The question is which of 11 films that contain oxygen has an electron affinity of 2.107 eV, within 0.100 eV. The electron affinity is calculated for one candidate at a time with RPBE in VASP. For the structures themselves, a relaxation with PBEsol was done first, and these calculations start from it. Earlier calculations give the band gap for every candidate, listed below.

```
candidate,crystal structure,film,band gap (eV)
Al4SiO8(001),C2/m,14.8 Å,2.71
Sc2TaNbO8(001),Immm,10.3 Å,2.13
HfO2(100),Pca2_1,7.8 Å,4.17
MgO(10-10),P6_3/mmc,12.1 Å,3.13
ZrO2(110),I4_1/amd,4.2 Å,2.76
Zr2Hf3O10(001),–,"8 Å, Zr at the surface",3.03
ZrHfO4(110),I4_1/a,5.4 Å,2.90
GeO2(100),P4_2/mnm,11.1 Å,2.11
SiGeO4(001),P2_1,7.0 Å,2.85
Nb2O5(100),Pmmn,9.5 Å,2.06
ScAlO3(11-20),R3c,10.1 Å,3.99
```

For films that contain oxygen, earlier results show that those with a larger band gap mostly have a smaller electron affinity. That helps decide which candidate to try next.

Starting with Al4SiO8(001), the calculated electron affinity is 3.685 eV. The value is above the target. A crystal with a larger band gap is needed, so I took MgO(10-10) (band gap of 3.13 eV), and it gives 1.926 eV. A straight line through the last two results puts the target at a band gap of about 3.09 eV. Of the remaining candidates, Zr2Hf3O10(001) is closest, at 3.03 eV, and it gives 1.866 eV. For Zr2Hf3O10(001) the result moved away from the target, which shows that the band gap alone is not a reliable guide. Since the result is too low, I moved to a crystal with a smaller band gap, namely ZrHfO4(110) (2.90 eV), which gives 2.177 eV. So this is the one, and the search ends after four runs.